Notes on biaxial strain in the (001) plane and the target band gap of CaBHO3 (P2_1/c)

Target: a band gap of 4.983 eV for CaBHO3 (P2_1/c), within 0.007 eV. To get there, the biaxial strain in the (001) plane is changed and each run is calculated in GPAW with PBE. Calculations are limited to -2, -1, 0, +1 and +2 %.

Run 1, at +1 %, yields 4.947 eV. Too low so far, and one run does not show which way to go. A second run at −1 % gives 5.017 eV. A straight line through the last two runs reaches the target at about 0.0 %. The nearest available setting is 0 %, which gives 4.984 eV. This meets the target of 4.983 eV. Search ends.